We search 9 crystals that contain sulfur for a crystal whose effective hole mass is 0.677 mₑ to within 0.020 mₑ. Each candidate is calculated separately with HSE06, using the unnamed code. All calculations start from structures previously relaxed with r2SCAN+rVV10.

The following table collects the band gap of the candidates, as obtained in earlier calculations.

| candidate | structure | band gap (eV) |
|---|---|---|
| W3Te2S4 | P1 | 1.4 |
| W2Te3S | Cm | 1.1 |
| W4Te5S3 | Cm | 1.2 |
| Mo4Te3S5 | Cm | 1.1 |
| MoS2 | P6_3/mmc | 1.5 |
| W3Te4S2 | P1 | 1.3 |
| Mo4Te5S3 | Cm | 1.1 |
| PtSnS4 | P2/m | 1.8 |
| Mo4TeS7 | Cm | 1.1 |

We can use a trend from earlier results for crystals that contain sulfur: those with a larger band gap mostly show a smaller effective hole mass.

W3Te2S4 is the first candidate. Its result is 0.845 mₑ. The result lies above the target, so we pick MoS2, whose band gap of 1.5 eV is larger. Its result is 0.695 mₑ. The result is within the tolerance, so this is the crystal we were looking for.